To determine which of 13 crystals of three elements has a band gap of 2.458 eV (tolerance 0.200 eV), successive BEEF-vdW calculations were performed in VASP, one candidate at a time. The geometries were taken from earlier relaxations performed with HSE06.

The mean atomic mass, which is already known for every candidate, is listed below.

\begin{tabular}{lr}
\hline
candidate & mean atomic mass (u) \\
\hline
SiGe3C4 (Cm) & 36.8 \\
TiSiO4 (P6\_3mc) & 23.3 \\
Sr3SiO (Pnma) & 61.4 \\
Si3GeC4 (Cm) & 25.6 \\
Ti3SiO8 (P3m1) & 25.0 \\
VTlF8 (Amm2) & 40.7 \\
KNbO3 (cubic perovskite) & 36.0 \\
Pb2TeSe (C2/m) & 155.2 \\
BaMgF4 (Cmc2\_1) & 39.6 \\
TiSi3O8 (P3m1) & 21.7 \\
In4AsP3 (R3m) & 78.4 \\
GeSiC2 (Cm) & 31.2 \\
CaTiO3 (I4/mcm) & 27.2 \\
\hline
\end{tabular}

For crystals of three elements, previous calculations indicate that those with a higher mean atomic mass mostly have a smaller band gap, and the next candidate was chosen on this basis. The first candidate, TiSiO4, gave a band gap of 4.145 eV. With the result above the target, the search moved to Sr3SiO, whose mean atomic mass is higher at 61.4 u, and obtained 0.383 eV. Joining the last two results by a straight line gives a mean atomic mass of approximately 40.4 u for the target. The candidate nearest to this, VTlF8 (40.7 u), returned 1.821 eV. A linear estimate based on the two latest results puts the target near a mean atomic mass of 31.5 u. The nearest remaining candidate is GeSiC2, with 31.2 u, which yielded 2.343 eV. As the value lies within the tolerance, this is the crystal sought, found after four runs.